At which pressure does the density of Pt2Si (P6_3/mmc) come to 15.30 g/cm³, within 0.06 g/cm³? Runs with PET-OMat-S in UPET were made to find out. The set of settings was fixed in advance at 0, 4, 8, 12 and 16 GPa, so runs could be made at these values only.

At 16 GPa, the first run gave 16.45 g/cm³. The result up to this point was too high, and pressure raises the density. The search therefore went on with 12 GPa, which gave 16.19 g/cm³. A straight line through the last two runs reached the target at about −1.7 GPa. The nearest setting available, 0 GPa, gave 15.26 g/cm³. This was within the tolerance, and the search ended after three runs.